The question is which biaxial strain in the (0001) plane brings the mean nearest-neighbour distance of TiTa7Al2C6 (P3m1) to 2.2453 Å, within 0.0008 Å. Each run uses PBEsol in SIESTA. Only the settings -1.5, -1, -0.5 and 0 % are available for runs.

A first calculation at -1.5 % yields 2.2435 Å.

The current value is too low. As stretching a crystal usually moves its atoms apart, the search steps to -1 % and obtains 2.2474 Å.

The target of 2.2453 Å lies between the results for -1.5 % and -1 %, the two neighbouring settings, and is matched by neither within tolerance, so no setting is found. -1.5 % is closest, with 2.2435 Å. A linear estimate between them gives about -1.27 %.